Using PET-OMat-S in UPET 0.3.1, we look for the biaxial strain in the (010) plane at which the density of Ca2Ga3Ag3 (Pm) equals 5.821 g/cm³ to within 0.020 g/cm³. Keep in mind that calculations are available only at -3, -1.5, 0, +1.5 and +3 %, so the answer has to be one of these settings.

We start at 0 % and obtain 5.906 g/cm³. So far the result is too high. Recall that stretching a crystal usually lowers its density. Following that, we try +1.5 % next and obtain 5.808 g/cm³. This meets the target of 5.821 g/cm³ within the tolerance, so no further runs are needed. If we interpolate between the runs, we expect precisely 5.821 g/cm³ at about +1.30 %.